Which of these 13 crystals of space group Cm has a minimum optical phonon frequency of 137 cm⁻¹, within 5 cm⁻¹? I calculated the minimum optical phonon frequency with PET-OMAD-S in UPET, one candidate at a time.

From earlier calculations I have the bulk modulus for every candidate:

| candidate | bulk modulus (GPa) |
|---|---|
| Mg4Te3S | 38 |
| YSc3AlN5 | 190 |
| Cu5AuSn4Bi2 | 83 |
| Ga3In3Sb5As | 47 |
| TaNbCN | 285 |
| Zn6TeS5 | 69 |
| Al7Sb4As3 | 56 |
| Al2CuAg | 104 |
| Ga5In2Sb5P2 | 51 |
| Si5Ge5PbC | 77 |
| Ge2Pb2C | 31 |
| Sc2Al3Ga2N7 | 216 |
| Ga2In2AsN3 | 102 |

Among crystals of space group Cm, a higher bulk modulus has mostly gone with a higher minimum optical phonon frequency in earlier results, so I let that guide which candidate to try.

I started with Ge2Pb2C, which gives 20 cm⁻¹. That is too low, so next is a crystal with a higher bulk modulus: YSc3AlN5, with 190 GPa. It gives 138 cm⁻¹. This crystal fits the target within the tolerance, and I stopped the search after two runs.